Ge2SeS (single layer): minimum direct gap controlled by biaxial strain in its plane

Question: at which biaxial strain in its plane does the minimum direct gap of Ge2SeS (single layer) reach 1.25 eV, within 0.01 eV? Calculations with LDA (VWN) in FLEUR MaX-R8.1 answer it. Before these calculations, each structure was relaxed with PBEsol. Only the settings -1.2, 0, +1.2 and +2.4 % are available for runs.

The search starts at 0 %, which gives 1.08 eV. Too low. With one run the direction is unknown, so a second run is made at +1.2 %. It gives 1.16 eV. The last two runs give a linear estimate of about +2.6 %. At +2.4 %, the nearest available setting, the result is 1.25 eV. The result is close enough to 1.25 eV, and the search is complete after three runs.

The runs above, listed in the order in which they were carried out:

| strain (%) | minimum direct gap (eV) |
|---|---|
| 0 | 1.08 |
| 1.2 | 1.16 |
| 2.4 | 1.25 |